**Ta2W2MoN5 (C2): setting the lattice parameter b by adjusting the pressure**

To find the pressure at which Ta2W2MoN5 (C2) has a lattice parameter b of 4.970 Å (within 0.002 Å), I did a series of PBEsol runs with VASP. The set-up only allows runs at 0, 2, 4, 6 and 8 GPa, so I can't check any intermediate values.

To begin with I did a run at 6 GPa and got 4.962 Å.

So far the value had come out too low. As pressure usually shortens the lattice parameters, the sensible next step was 2 GPa, and that run gave 4.980 Å.

Fitting a straight line to the last two runs points to about 4.2 GPa. The run at 4 GPa, as close to that as the settings allow, gave 4.971 Å.

That falls within the tolerance, so no further runs were needed.